This entry searches for the pressure at which the volume per atom of BaTe (rock salt) is 39.43 Å³, allowing 0.20 Å³. PBE+D3(BJ) calculations in ABINIT 10.8.3 supply the values. The setup allows runs at 0, 1, 2 and 3 GPa, with no settings in between or beyond these.

Starting at 0 GPa, the calculation gives 42.23 Å³. So far the result is too high. It is known that pressure lowers the volume per atom. That points to 1 GPa as the next setting, and it gives 40.99 Å³. A linear estimate from the last two points puts the target near 2.3 GPa. I run at 2 GPa, the closest setting, and get 39.92 Å³. Closer, but not there yet. I continue to 3 GPa and get 38.98 Å³. Between 2 GPa and 3 GPa the result passes the target of 39.43 Å³, but neither of these two neighbouring settings lands within the tolerance. The nearest result is 38.98 Å³, from 3 GPa. A straight-line estimate puts the target at about 2.5 GPa.